Crystals that contain nitrogen: finding a crystal by its minimum direct gap

The question: which of 14 crystals that contain nitrogen has a minimum direct gap of 1.957 eV, within 0.100 eV? The minimum direct gap is calculated with LDA (VWN) in FLEUR, for one candidate at a time. Structural relaxation was done first, with PBEsol, not with the method used for the values here.

We start from the mean atomic mass, which is known for all candidates:

\begin{tabular}{lrr}
\hline
candidate & structure & mean atomic mass (u) \\
\hline
GaIn3N4 & C2/m & 59 \\
YScInN3 & I4mm & 48 \\
Ca2ZnN2 & I4/mmm & 35 \\
Sc5AlN6 & P-6m2 & 28 \\
ScAl2N3 & I-4m2 & 23 \\
GaN & rock salt & 42 \\
Al2GaIn3N6 & Cm & 46 \\
Si3N4 & P6\_3/m & 20 \\
NaSbN2 & R-3m & 43 \\
ScAlGaN3 & P3m1 & 31 \\
Sc2AlInN4 & P4/mmm & 36 \\
AlBN2 & R-3m & 16 \\
AlN & wurtzite & 20 \\
Al2GaN3 & P3m1 & 28 \\
\hline
\end{tabular}

We use a rule from earlier results for crystals that contain nitrogen. A higher mean atomic mass usually comes with a smaller minimum direct gap. This guides the choice. We begin with Si3N4. It gives 4.354 eV. The result is above the target. We move to GaN, with a higher mean atomic mass of 42 u. Its result is 2.841 eV. Drawing a straight line through the last two results suggests a mean atomic mass of about 55 u. Next is GaIn3N4, which comes nearest with 59 u. It returns 0.825 eV. A straight line through the last two results puts the target at a mean atomic mass of about 49 u. Of the candidates left, YScInN3 comes nearest, at 48 u, and it gave 0.558 eV. The result for YScInN3 moved away from the target, against the rule of thumb. So the mean atomic mass is not all that counts. We carry on. A lower mean atomic mass should bring the value up. So we try NaSbN2, at 43 u. The result is 1.945 eV. The search ends here. This crystal is the one.